A wanted band gap and where to find it among crystals of space group R3m that contain sulfur

Among 13 crystals of space group R3m that contain sulfur, we look for one whose band gap equals 1.567 eV to within 0.060 eV. The band gap is calculated with PBEsol in Quantum ESPRESSO, one candidate after another. Each candidate's formation energy is already available from earlier calculations, and the table below sets these values out.

\begin{tabular}{lr}
\hline
candidate & formation energy (eV/atom) \\
\hline
Cd5TeS4 & -0.5455 \\
ZnCd3SeS3 & -0.6393 \\
Zn5TeSe2S2 & -0.6300 \\
Zn3Be2TeS4 & -0.7384 \\
Cd5TeSe2S2 & -0.5221 \\
Hg5TeSe2S2 & -0.1492 \\
CaAlSbS & -0.9672 \\
Cd2Cu3Se2S3 & -0.2843 \\
Pb7Se3S4 & -0.5519 \\
CsS3Br & -0.4171 \\
BaMgSO & -1.9474 \\
MgZn4Se2S3 & -0.8622 \\
LiAlS2 & -1.1485 \\
\hline
\end{tabular}

Our choice is guided by earlier results for crystals of space group R3m that contain sulfur, in which a higher formation energy mostly went along with a smaller band gap.

1. For the first candidate, ZnCd3SeS3, the band gap comes to 0.979 eV.
2. Since the value is too low, the search turns to a lower formation energy, choosing CaAlSbS (-0.9672 eV/atom). It gives 1.350 eV.
3. A linear estimate from the last two results places the target near a formation energy of -1.1590 eV/atom. Among those left, LiAlS2 comes closest with -1.1485 eV/atom, and the calculation gives 1.555 eV.

That falls within the tolerance, so the search ends here with this crystal after three runs.